The question addressed here is which thickness of a film with (100) faces brings the mean nearest-neighbour distance of MgZnCdO3 (Imm2) to 2.000 Å, to within 0.001 Å, and it is answered by a series of MACE-MPA-0 calculations with MACE. Within the present set of calculations, the setting can take only the values 5, 6.7, 8.3 and 10 Å, and values in between are not accessible.

A first calculation at 8.3 Å gives a value of 1.997 Å. The first value is below the target, and to learn which direction to take, we perform a second run at 5 Å, where the result is 1.981 Å. Because the change took the value further from the target, the search turns to 10 Å, on the other side, which yields 2.000 Å. With this value inside the tolerance, the search is complete after three runs.